Pressure as a route to a target entropy at 298 K in RbCl (rock salt)

This search looks for the pressure at which the entropy at 298 K of RbCl (rock salt) equals 44.3 J/(K·mol of atoms), to within 0.2 J/(K·mol of atoms). All runs are done with PBEsol in Quantum ESPRESSO 7.5. Runs can only be done at 0, 0.5, 1 and 2 GPa.

Starting at 0.5 GPa, the calculation gives 46.6 J/(K·mol of atoms). Too high so far. To learn the direction, a second run is made at 2 GPa, giving 44.2 J/(K·mol of atoms). This is within the tolerance, and the search ends after two runs.